We seek a crystal with an elastic constant C33 of 165.7 GPa, within 10.0 GPa, among 13 crystals that contain aluminium. Each candidate is calculated in turn with LDA, using the unnamed code. The mean nearest-neighbour distance of every candidate is known from earlier calculations. The following table collects these values.

| candidate | structure | mean nearest-neighbour distance (Å) |
|---|---|---|
| ScAlGa2O6 | R3 | 1.91 |
| ScAl2BiO6 | P4/mmm | 1.96 |
| AlGaIn2O6 | P-6m2 | 1.94 |
| Y2ScAlN4 | R-3m | 2.24 |
| Al3Cd | P-6m2 | 2.82 |
| AlGa2N3 | P3m1 | 1.90 |
| AlFe7 | I4/mmm | 2.37 |
| InAlN2 | P3m1 | 1.96 |
| Al2AsP | R3m | 2.37 |
| LuAl2BiO6 | P4/mmm | 1.97 |
| MgSc4Al2Cd | R-3m | 2.91 |
| ScAlGa2S6 | R3 | 2.37 |
| AlInO3 | R3c | 1.92 |

Among crystals that contain aluminium, a larger mean nearest-neighbour distance mostly goes with a smaller value of the elastic constant C33, according to earlier results. The search uses this relation.

AlGaIn2O6 is calculated first. The result is 321.6 GPa. Too high a value calls for a larger mean nearest-neighbour distance. The candidate Al2AsP, with 2.37 Å, is calculated next and gives 159.5 GPa. With this result the sought crystal is found. The search is complete.